Exercise: which of 8 crystals with the Heusler structure has a volume per atom of 14.385 Å³, within 0.900 Å³? The volume per atom is calculated with PW91 in VASP, one candidate at a time. The mean atomic mass of each candidate is already known:

| candidate | mean atomic mass (u) |
|---|---|
| KTl2Bi | 164.2 |
| VFe2Si | 47.7 |
| NaTl2Bi | 160.2 |
| VOs2Si | 114.9 |
| VMn2Si | 47.2 |
| LiGa2Ru | 61.9 |
| LiGa2Rh | 62.3 |
| RbTl2Bi | 175.8 |

Use the trend found earlier for crystals with the Heusler structure: a higher mean atomic mass mostly means a larger volume per atom. Candidate 1 is KTl2Bi, which gives 33.983 Å³. To bring the value down, we choose a lower mean atomic mass. LiGa2Rh has 62.3 u and gives 14.096 Å³. This is the crystal sought, found after two runs.